## Selecting among crystals that contain selenium by minimum direct gap

There are 12 crystals that contain selenium to choose from. We look for one with a minimum direct gap of 2.318 eV, within 0.060 eV, calculating one candidate at a time with rVV10 in the unnamed plane-wave code. For each candidate, the mean atomic mass is known in advance, as listed below.

```
candidate	structure	mean atomic mass (u)
Mo4Te3Se4S	Pm	92.9
ScSbTe2Se	R3m	100.2
WTeSe	P-3m1	130.1
H6SeC8	P2_1	12.1
PH2SeC8F3	P-1	17.7
SeC2S2N2	Pnma	27.9
MoSe2	P6_3/mmc	84.6
Mg2Al2Se5	P-3m1	55.3
SiSeS	P2/m	46.4
Ge2SnPbSe4	Pm	98.4
ZrHf2Se4S2	Cm	92.0
Ge4TeSeSO	Pm	68.1
```

Among crystals that contain selenium, a higher mean atomic mass has in earlier results mostly gone together with a smaller minimum direct gap. The search draws on this tendency.

1. For SeC2S2N2, the first candidate, the calculation yields 2.034 eV.
2. This is too low, so a crystal with a lower mean atomic mass comes next. It is H6SeC8, with a mean atomic mass of 12.1 u, and it gives 2.303 eV.

With this result the target is met within the tolerance. This crystal is the answer, and the search took two runs.